Among 8 films that contain barium, we look for one whose ionisation energy equals 4.344 eV, within 0.100 eV, calculating one candidate after another with optB88-vdW in CP2K 2026.2. All calculations use structures relaxed beforehand with PBEsol. From earlier calculations, the band gap of every candidate is already known:

```
candidate	crystal structure	film	band gap (eV)
BaSrS2(110)	–	8 Å, Ba at the surface	1.913
BaZn2P2(101)	I4/mmm	7.6 Å	0.698
BaH2(010)	Pnma	4.1 Å	2.783
Ba2ICl3(001)	–	9 Å, I at the surface	4.255
BaCaF4(11-20)	R-3m	6.2 Å	5.323
Ba2Cl3F(001)	–	9 Å, F at the surface	4.700
BaCl2(001)	–	9 Å, Cl at the surface	5.162
Ba2BrCl3(001)	–	9 Å, Br at the surface	4.946
```

Earlier results for films that contain barium show that those with a larger band gap mostly have a higher ionisation energy. This guides the choice of the next candidate.

1. For the first candidate, BaCaF4(11-20), the calculation yields an ionisation energy of 6.476 eV.
2. Since the value is too high, the next choice is BaH2(010), with a smaller band gap of 2.783 eV. The calculation returns 4.391 eV.

That identifies the crystal in question, which ends the search after two runs.